**Tuning the change in volume per atom of GaAs (zinc blende) by pressure**

The question is at which pressure the change in volume per atom of GaAs (zinc blende) reaches -2.3 %, within 0.3 %. We answer it with r2SCAN calculations in VASP 6.6.1. Each run must use one of the settings 2, 4, 6 and 8 GPa. Other settings are not available.

We begin with 8 GPa, which yields -8.5 %. We started at the edge of the range of settings, and the value obtained there falls short of the target. This leaves only one side open. The second step therefore takes 4 GPa, and the calculation returns -4.7 %.

A straight line through the two latest points gives about 1.5 GPa. We run the nearest available setting, 2 GPa, and get -2.5 %. That is close enough to the target, and no further run is needed.